At what biaxial strain in the (001) plane would the volume per atom of Mo2B (I4/mcm) reach 11.912 Å³, within 0.030 Å³? Calculations with r2SCAN in VASP were used to find out. Only a fixed set of settings was available for the simulations: -2, -1, 0, +1 and +2 %.

At 0 %, the starting point, the result was 12.184 Å³.

The value so far was too high. Since stretching a crystal usually gives it more volume, the next run used -2 %, which gave 11.923 Å³. That was close enough to 11.912 Å³, and the search ended after two runs.